I am searching for the biaxial strain in the (0001) plane that brings the mean nearest-neighbour distance of NaLiS2 (P3m1) to 2.486 Å, within 0.001 Å. Each run is a PBE calculation in Quantum ESPRESSO 7.5. For this, I am restricted to runs at 0, +0.5, +1 and +1.5 %.

First setting tried: +0.5 %. Result: 2.476 Å.

So far the result is too low. I know that stretching a crystal usually moves its atoms apart, so the next setting to try was +1.5 %. It gave 2.486 Å. This is within tolerance, so the search ends after two runs.